### Finding the right band gap among crystals that contain germanium

We looked among 10 crystals that contain germanium for one whose band gap came to 2.6 eV, within 0.2 eV, calculating one candidate after another with HSE06 in VASP. The calculations started from structures that had already been relaxed with PBEsol.

Each candidate's mean atomic mass was already available and is listed below.

```
candidate           mean atomic mass (u)
SiGe3As4O2 (P1)                    57.77
Ti2SiGeN4O2 (P1)                   28.45
VGe2B (P3m1)                       51.75
HfSi4GeO12 (C2)                    30.86
TiGeO3 (P4mm)                      33.70
ZrHfGe2O8 (Amm2)                   45.25
Ge4SnTe3Se2 (Cm)                   95.00
SiGe5N8 (R-3m)                     35.95
Cr12CdHgGe2 (Fm-3)                 67.64
PtGe2Se3 (Immm)                    96.21
```

For crystals that contain germanium, earlier results suggested that a higher mean atomic mass usually meant a smaller band gap, so the search followed that lead.

SiGe5N8 was calculated first. Its band gap came to 3.5 eV.

With the result too high, the next pick was ZrHfGe2O8, whose mean atomic mass was higher at 45.25 u. It gave 2.6 eV.

This was the crystal in question, since its value lay within the tolerance of the target.